# Adjusting biaxial strain in the (001) plane to set the volume per atom of NaCuS (P4/nmm)

Target: volume per atom of NaCuS (P4/nmm) equal to 16.959 Å³, tolerance 0.030 Å³. Variable: biaxial strain in the (001) plane. Method: PET-MAD-S 1.6. Program: UPET. Runs are available only at the following settings: 0, +1, +2 and +3 %.

Run 1, at +1 %: 16.763 Å³. The current result is too low. It is known that stretching a crystal usually gives it more volume. Accordingly, +2 % is chosen next. Result: 16.974 Å³. This is within the tolerance, and the search ends. Between the calculated points, 16.959 Å³ would be reached near +1.93 %, as obtained by interpolation.